Our aim was to identify, among 10 crystals that contain tin, a crystal with a Debye temperature of 157.05 K to within 6.00 K. Each candidate's Debye temperature was calculated in turn with PET-OMAD-S in UPET 0.3.1. We started from the known mean atomic mass of all candidates, given in the table below.

```
candidate     structure  mean atomic mass (u)
Pt6SiGeSn           P-6                 154.4
AuPdSnSb           P3m1                 136.0
Si2Ge3Sn           P3m1                  65.5
YAgSn             P-62m                 105.2
Ge5Sn7             P3m1                  99.5
GeSn2C             P3m1                  80.5
SnTe                R3m                 123.2
Pd3Sn        Cu3Au type                 109.5
TiNiSn     half-Heusler                  75.1
SnPb3        Cu3Au type                 185.1
```

Within crystals that contain tin, earlier results show the mean atomic mass and the Debye temperature moving in opposite directions for the most part, with a higher mean atomic mass mostly meaning a lower Debye temperature, and this informed the order of the search.

1. A first calculation, for SnTe, yielded a Debye temperature of 191.46 K.
2. Since the value lay above the target, the next candidate was AuPdSnSb, which has a higher mean atomic mass of 136.0 u, and its calculation returned 192.81 K.
3. With AuPdSnSb, the result moved away from the target instead of toward it, a reminder that the mean atomic mass does not decide everything. The search continued. Since the value lay above the target, the next candidate was Pt6SiGeSn, which has a higher mean atomic mass of 154.4 u, and its calculation returned 160.30 K.

That matches the target of 157.05 K, and the search was complete.